Finding the biaxial strain in the (001) plane that gives Si (diamond) the minimum direct gap we want

We now use VASP and r2SCAN to find out at what biaxial strain in the (001) plane the minimum direct gap of Si (diamond) comes to 2.660 eV, allowing a tolerance of 0.007 eV. You cannot pick any setting you like, though. A run can be carried out at -2.4, -1.6, -0.8 and 0 % only.

Our first calculation is at 0 %. The result is 2.757 eV. Our first run sat at one end of the range of settings, and the value it gave was too high. The only way forward is towards the other end, so we try −0.8 % next and obtain 2.708 eV. A linear estimate from the last two runs points to about −1.58 %. The nearest setting we can use is −1.6 %, and it gives 2.660 eV. This is within the tolerance, so the search ends here.